### Finding the strain along [010] under uniaxial stress that gives Sn2TeS3 (C2) a target volume per atom

This work finds, by CHGNet 0.3.0 calculations with the chgnet package, the strain along [010] under uniaxial stress for which the volume per atom of Sn2TeS3 (C2) equals 31.33 Å³ to within 0.01 Å³. Runs are available at -2.4, -1.6, -0.8 and 0 % and at no intermediate values.

Initially, at 0 %, the value is 31.56 Å³. The value so far is too high. Since stretching a crystal usually gives it more volume, the next run uses −0.8 % and gives 31.35 Å³. Since the previous step did not go far enough, −1.6 % is tried and returns 31.33 Å³. This lies within the tolerance of the target, so the search ends after three runs.